### Target maximum atomic spin moment for Ba2TaRuO6 (P4/mmm): a search over strain along [100] under uniaxial stress

The aim of this search is to find the strain along [100] under uniaxial stress at which the maximum atomic spin moment of Ba2TaRuO6 (P4/mmm) reaches 0.02 μB, within 0.03 μB. Each setting is checked by a calculation with PBEsol in SIESTA. A prior relaxation with r2SCAN provided the crystal structures on which these calculations are based. Calculations are limited to a fixed set of settings, namely -3, -2, -1 and 0 %.

The first run, at 0 %, gives 0.63 μB. With the starting setting at the edge of what is available and its result above the target, the search can only proceed in one direction. It moves to -2 %, where the calculation returns 0.34 μB. The value approached the target but did not reach it, so the next run is made further along, at -3 %, giving 0.04 μB. This result lies within the tolerance around the target of 0.02 μB, so the search stops here after three runs.